**Biaxial strain in the (0001) plane required for a given mean nearest-neighbour distance of Pt (hcp)**

Calculations with EAM in LAMMPS 22 Jul 2025 are used to find the biaxial strain in the (0001) plane that brings the mean nearest-neighbour distance of Pt (hcp) to 2.748 Å within 0.003 Å. Only the following settings can be evaluated: 0, +1.5, +3 and +4.5 %.

A first calculation at 0 % yields 2.769 Å. With the first run at the limit of the range giving too high a value, the remaining settings all lie on one side of it. Of these, +3 % is taken next. The result is 2.731 Å.

The linear estimate based on the last two runs is approximately +1.7 %. The closest setting that can be used is +1.5 %, and it yields 2.750 Å. This is within the tolerance of the target, and the search ends.